Find the share of Zn replaced by Cd for which the lattice parameter a of Zn (hcp) equals 2.7244 Å, within 0.0200 Å. The calculations use PBEsol and run in VASP 6.6.1. A calculation is possible at 0, 25, 50, 75 and 100 %, but at no other setting.

We start at 50 %. The result is 2.7967 Å. Too high. With one point we cannot tell which way to move. So we try 100 %. The result is 2.9533 Å. Fit a straight line to the last two points. The target falls at about 27 %. So the next run is at 25 %. It gives 2.7233 Å. This value is close enough to the target of 2.7244 Å. The search stops here.